Question for this entry: which of the 13 crystals that contain aluminium reaches an effective electron mass of 0.18 mₑ (within 0.02 mₑ)? Each candidate gets its own PBEsol calculation in GPAW 26.7.0.

Listing the band gap of each candidate, taken from calculations done before:

```
candidate     structure  band gap (eV)
Al2Se3               R3           1.09
Mg2NbAlO6         Fm-3m           1.69
Al3GaIn4As8       I-4m2           0.38
YAlSe3              R32           1.04
Al2BAsP2          I-4m2           0.56
Lu2ScAlO6          I4/m           3.61
Al2GaSb2P          Imm2           0.46
Al5InSb4As2        P3m1           0.34
Cs2NaAlCl6        Fm-3m           4.08
AlAs               Pa-3           0.34
Al2Ga2GeO8         C2/m           2.88
Al3Ga3In2As8         C2           0.46
AlInS3              R3c           1.59
```

Previous results for crystals that contain aluminium link a larger band gap with a larger effective electron mass in most cases, and I choose the next candidate with that in mind. Candidate 1 is Al2BAsP2. Result: 0.31 mₑ. Above target. Next candidate: Al5InSb4As2, band gap 0.34 eV, which is smaller. It gives 0.07 mₑ. Too low. I moved to Al2GaSb2P, whose band gap is larger (0.46 eV), and got 0.18 mₑ. That matches 0.18 mₑ within tolerance, so I have my crystal.